# Worked solution: a target elastic constant C12 among crystals that contain zinc

Question: which of these 9 crystals that contain zinc reaches an elastic constant C12 of 152 GPa, within 2 GPa? I answer it by calculating candidates one by one with SevenNet-0 in SevenNet 0.13.0. From earlier calculations, the candidates have the following formation energies.

| candidate | structure | formation energy (eV/atom) |
|---|---|---|
| K2ZnH4 | I4/mmm | -0.1685 |
| ZnSn3Te4 | Pm-3m | -0.2541 |
| Li2Zn3Te4 | P-43m | -0.6612 |
| Zn6As3P | R-3m | -0.0317 |
| Ba2ZnS3 | P-6 | -1.4873 |
| Zn2SeS | P3m1 | -0.7519 |
| Zn3SnO4 | P3m1 | -1.3192 |
| Zn3AlGaO6 | R3m | -1.8447 |
| MgZn2Cd3Se2S4 | P3m1 | -0.7673 |

Among crystals that contain zinc, a higher formation energy has mostly gone with a lower elastic constant C12 in earlier results, and this guides my choice.

For Zn3SnO4, my first candidate, I obtain 72 GPa.

The value is too low, so the next candidate is Zn3AlGaO6, with a lower formation energy of -1.8447 eV/atom. It yields 151 GPa.

That matches the target of 152 GPa within the tolerance, so I stop here.